For 13 crystals that contain molybdenum, LDA calculations in VASP determine the density of states near the Fermi level one crystal at a time until one matches 0.734 states/eV per atom within 0.040 states/eV per atom. The mean atomic mass is available in advance for every candidate and appears in the table below.

| candidate | mean atomic mass (u) |
|---|---|
| Rh5Mo (P-62m) | 101.8 |
| Al4CuMo (I4/mmm) | 44.6 |
| Ni3Mo (Pmmn) | 68.0 |
| TiMo (CsCl type) | 71.9 |
| NiMo3 (Pm-3n) | 86.6 |
| Sr2MnMoO6 (P4/mmm) | 42.2 |
| TaMoC2 (P-3m1) | 75.2 |
| Al6CuIrMo (I4mm) | 57.1 |
| WMoO5 (Amm2) | 51.4 |
| CaMoS2Cl (I-4m2) | 47.1 |
| TiAl6Mo (P4/mmm) | 38.2 |
| TiMo (Cmme) | 71.9 |
| AgMo (Cmmm) | 101.9 |

In earlier results, crystals that contain molybdenum whose mean atomic mass is higher mostly show a density of states near the Fermi level that is higher. The choice of candidates relies on this. We start with NiMo3, whose density of states near the Fermi level comes out as 1.004 states/eV per atom. Too high, so we choose TiMo (CsCl type), whose mean atomic mass is lower at 71.9 u. Its result is 1.590 states/eV per atom. Against the rule of thumb, TiMo (CsCl type) lands further from the target. The mean atomic mass alone does not decide the outcome. Since the value is too high, we move to a lower mean atomic mass and calculate TiAl6Mo (38.2 u), which yields 0.338 states/eV per atom. The last two results, joined by a straight line, point to a mean atomic mass of about 48.9 u. Of the candidates left, CaMoS2Cl lies closest with 47.1 u. It gives 0.566 states/eV per atom. From a straight line through the last two points, the target lies at a mean atomic mass near 53.7 u. The nearest remaining crystal, WMoO5 at 51.4 u, returns 0.315 states/eV per atom. The result for WMoO5 moves away from the target, against the rule of thumb, so the mean atomic mass is not all that counts. To raise the value, the next candidate is Ni3Mo, with a higher mean atomic mass of 68.0 u. It gives 0.750 states/eV per atom. That matches the target of 0.734 states/eV per atom within the tolerance, and the search ends after six runs.